This page records a search among 15 films with (010) faces that contain arsenic for a surface energy of 0.48 J/m² (tolerance 0.02 J/m²). Calculations were done one by one with r2SCAN in VASP 6.6.1.

Earlier calculations already give the mean nearest-neighbour distance for all candidates. Here they are:

| candidate | crystal structure | film | mean nearest-neighbour distance (Å) |
|---|---|---|---|
| AlIn2Sb2As(010) | Imm2 | 13.2 Å | 2.6357 |
| Sr3As4(010) | Fdd2 | 4.4 Å | 2.7667 |
| TaNbAs4(010) | Cm | 8.4 Å | 2.5596 |
| Al2InSb2As(010) | Cm | 6.6 Å | 2.5564 |
| Al3GaIn2As3P3(010) | Cm | 6.1 Å | 2.3929 |
| Ga2In2SbAs3(010) | Cm | 6.3 Å | 2.5341 |
| Al4SbAs3(010) | Cm | 8.2 Å | 2.4593 |
| Al5SbAs3P(010) | Cm | 6.1 Å | 2.4244 |
| Al4As3P(010) | Cm | 9.9 Å | 2.3893 |
| AlGa2As2P(010) | Imm2 | 11.9 Å | 2.3837 |
| Ga6As5P(010) | Cm | 11.9 Å | 2.4040 |
| ZnSiAsP(010) | Cc | 7.7 Å | 2.2937 |
| GaIn3Sb2As2(010) | Cm | 8.8 Å | 2.5939 |
| GaAlAs2(010) | Cm | 8.0 Å | 2.4212 |
| Ga3In2As5(010) | Cm | 6.2 Å | 2.4832 |

Among films with (010) faces that contain arsenic, a larger mean nearest-neighbour distance has mostly gone with a lower surface energy in earlier results, so I let that guide which candidate to try.

The first candidate is Al2InSb2As(010), and its surface energy comes out as 0.63 J/m². Too high. I moved to AlIn2Sb2As(010), whose mean nearest-neighbour distance is larger at 2.6357 Å, and got 0.47 J/m². That matches the target of 0.48 J/m² within the tolerance, so this crystal is the one, found after two runs.